The search determines the biaxial strain in the (010) plane at which the maximum zone-centre phonon frequency without LO shift of GaIn2Sb2As (Imm2) reaches 214.52 cm⁻¹ to within 0.70 cm⁻¹, using r2SCAN calculations in VASP 6.6.1. The computed data cover only the settings 0, +1.2, +2.4 and +3.6 %.

The search starts at 0 %, with 223.44 cm⁻¹. With the first run at the end of the range already too high, the remaining candidates lie on one side. Of these, +2.4 % comes next and gives 214.84 cm⁻¹. As this lies within the tolerance, no further runs are needed. The search took two runs.